Task: find the strain along [001] under uniaxial stress at which the volume per atom of Ni3IrSi4 (Cc) reaches 12.892 Å³, within 0.007 Å³. Calculations with PET-OMat-S in UPET 0.3.1 answer this. The available settings are limited to -0.8, 0, +0.8 and +1.6 %. No other values can be run.

At 0 %, the result is 12.807 Å³. The current value is too low, and stretching a crystal usually gives it more volume. The search therefore moves to +1.6 %. The result there is 12.896 Å³. That meets the target within the tolerance. The search stops here after two runs. By interpolation, the setting for exactly 12.892 Å³ is about +1.528 %.